# Search over share of As replaced by P for a given formation energy of As3H5O10 (P-1)

This search varies the share of As replaced by P for As3H5O10 (P-1). The target formation energy is -1.2946 eV/atom, within 0.0300 eV/atom. Each run is a calculation with r2SCAN+D3(BJ) in VASP 6.6.1. Runs are possible only at 0, 33.3, 66.7 and 100 %.

Start at 0 %. The run gives -1.2073 eV/atom. Run 1 was at an end of the available range. The value was too high. The search continues on the one remaining side. Setting 66.7 % gives -1.6420 eV/atom. The results at 0 % and 66.7 % bracket the target. So 33.3 % is next. Result: -1.3450 eV/atom. Between 0 % and 33.3 % there is no further setting. The target -1.2946 eV/atom lies between their results. Neither is within the tolerance. We report 33.3 % as the closest, with -1.3450 eV/atom. A straight line through the two results gives about 21 %.

Below is the full list of runs, in the order they were carried out.

```
share replaced (%)  formation energy (eV/atom)
0                                      -1.2073
66.7                                   -1.6420
33.3                                   -1.3450
```